This search goes through 14 crystals that contain gold to find one with a bulk modulus of 22.48 GPa, within 5.00 GPa. The bulk modulus is calculated for one candidate at a time, using PET-MAD-S 1.6 in UPET.

We start from the volume per atom of the candidates, which earlier calculations have already provided.

```json
[
  {"candidate": "In3Au7Sn2Bi3 (P3m1)", "volume per atom (Å³)": 24.5},
  {"candidate": "K3AuSi3Ge (Pmn2_1)", "volume per atom (Å³)": 29.4},
  {"candidate": "AlCuAu2 (I-4m2)", "volume per atom (Å³)": 15.2},
  {"candidate": "AuPdSn6Bi2 (P2)", "volume per atom (Å³)": 26.1},
  {"candidate": "AlAuSn2 (P-3m1)", "volume per atom (Å³)": 23.1},
  {"candidate": "In4AgAu3I4N4 (C2)", "volume per atom (Å³)": 24.3},
  {"candidate": "AuPt3 (Cu3Au type)", "volume per atom (Å³)": 15.8},
  {"candidate": "K6Au2Si3Ge5 (Pm)", "volume per atom (Å³)": 29.9},
  {"candidate": "NaAgAu2F8 (I422)", "volume per atom (Å³)": 14.3},
  {"candidate": "In4Au3P7 (R3m)", "volume per atom (Å³)": 23.5},
  {"candidate": "CaAu2Sn2 (C2/m)", "volume per atom (Å³)": 24.5},
  {"candidate": "AuSbTe2 (R3m)", "volume per atom (Å³)": 27.6},
  {"candidate": "Cs4Au4I3Br9 (Amm2)", "volume per atom (Å³)": 36.6},
  {"candidate": "Cd2CuAuPb2 (F222)", "volume per atom (Å³)": 22.3}
]
```

For crystals that contain gold, earlier results suggest that the volume per atom and the bulk modulus tend to move in opposite directions: a larger volume per atom mostly means a lower bulk modulus. That guides which candidate to try.

The first candidate is NaAgAu2F8, and its bulk modulus comes out as 43.64 GPa.

That is too high. The next candidate, AuPt3, has a larger volume per atom (15.8 Å³) and gives 197.10 GPa.

The result for AuPt3 moved away from the target, against the rule of thumb, so the volume per atom is not all that counts here. We carry on with the search. To bring the value down, we choose a crystal with a larger volume per atom, namely K6Au2Si3Ge5 (29.9 Å³). The result is 22.40 GPa.

This is close enough to the target of 22.48 GPa, so the search ends with this crystal after three runs.